## Finding the pressure that gives B (R-3m) a target density

Which pressure gives B (R-3m) a density of 2.51 g/cm³, within 0.01 g/cm³? We address this with PBEsol calculations in GPAW. Calculations are available only at 0, 2.5, 5, 7.5 and 10 GPa.

Our first run uses 10 GPa and returns 2.62 g/cm³. The current result is too high. It is known that pressure raises the density. This points to 5 GPa, which yields 2.57 g/cm³. The last two runs define a straight line. This line meets the target at about -1.0 GPa. We use 0 GPa, the nearest available setting, and obtain 2.52 g/cm³. This agrees with the target within the tolerance, and the search ends.